## Tuning the volume per atom of TlCuTe2 (I-42d) by biaxial strain in the (001) plane

Using PBEsol in VASP 6.6.1, we search for the biaxial strain in the (001) plane that gives TlCuTe2 (I-42d) a volume per atom of 30.30 Å³, within 0.02 Å³. Calculations were possible only at -1.5, -1, -0.5 and 0 %.

The first run, at 0 %, gives 30.63 Å³. The value so far is too high. Since stretching a crystal usually gives it more volume, the next setting should lie on the side that corrects this, so we try -0.5 %, which gives 30.52 Å³. Going by a straight line through the last two runs, the target lies at about -1.50 %. So the next run is at -1.5 %, the nearest possible setting, which gives 30.29 Å³. With this result inside the tolerance, we can stop the search.

To keep track of them, the runs are listed here in the same order in which they were done.

| strain (%) | volume per atom (Å³) |
|---|---|
| 0 | 30.63 |
| -0.5 | 30.52 |
| -1.5 | 30.29 |